At which strain along [0001] under uniaxial stress does the band gap of BaCl2 (P-62m) come to 4.269 eV, to within 0.009 eV? Calculations with PBEsol in VASP 6.6.1 are used to answer this. Calculations are available only at the following settings: -3, -2, -1 and 0 %.

The first run, at 0 %, gives 4.392 eV. At the extreme setting used first, the value was too high. This leaves only the settings on one side to be tried. The run at -1 % gives 4.333 eV. A straight line through the last two runs reaches the target at about -2.1 %. The nearest available setting is -2 %, which gives 4.272 eV. The result is within the tolerance, so no further run is needed. In total, three runs were made.